# Setting the density of YSc2InN4 (P2/m) through the biaxial strain in the (001) plane

You want to know what biaxial strain in the (001) plane brings the density of YSc2InN4 (P2/m) to 5.79 g/cm³, give or take 0.01 g/cm³. I find out with PBEsol in GPAW. The available runs cover 0, +0.75, +1.5 and +2.25 %, with nothing in between.

At 0 %, the first run comes out at 5.92 g/cm³.

At this point the result is too high, and stretching a crystal usually lowers its density. That points to +0.75 %, and the run there gives 5.86 g/cm³.

Drawing a straight line through the last two results, I expect the target near +1.63 %. I run the nearest available setting, +1.5 %, and get 5.79 g/cm³.

This lies within the tolerance, so I stop the search.